To find where the in-plane stress of AlGa2In3P6 (P3m1) equals 1.50 GPa within 0.30 GPa, we vary the biaxial strain in the (0001) plane and calculate each setting with GFN1-xTB in tblite 0.8.0. We compute this quantity only at -2.4, -1.2, +1.2 and +2.4 %.

We start at −1.2 % and obtain −1.69 GPa. The value so far is too low. Since more stretching needs more tensile stress, the next run uses +1.2 %, which gives 1.55 GPa. The result meets the tolerance, and no further runs are needed. The runs, interpolated, reach precisely 1.50 GPa at approximately +1.16 %.